Effect of biaxial strain in the (001) plane on the strain normal to the plane of CaBrCl (P2/m)

The question is at which biaxial strain in the (001) plane the strain normal to the plane of CaBrCl (P2/m) reaches −2.057 %, within 0.300 %. We answer it with MACE-MPA-0 calculations in MACE 0.3.16. Keep in mind that the calculations are available at -2.4, -1.2, +1.2 and +2.4 % and at no other settings.

At −1.2 %, the result is 1.407 %.

At this point the result is too high. It is known that a crystal that is stretched in a plane usually gets thinner across it. Following that, the next run uses +2.4 %, and the value there is −3.300 %.

A linear estimate from the last two runs puts the target near +1.4 %. We run at +1.2 %, the closest available setting, and get −1.860 %.

This run, at +1.2 %, gives −1.860 % and meets the target. We stop here after three runs.

Below is the complete list of runs, kept in the order in which they were done.

```
strain (%)  normal strain (%)
−1.2                    1.407
2.4                    −3.300
1.2                    −1.860
```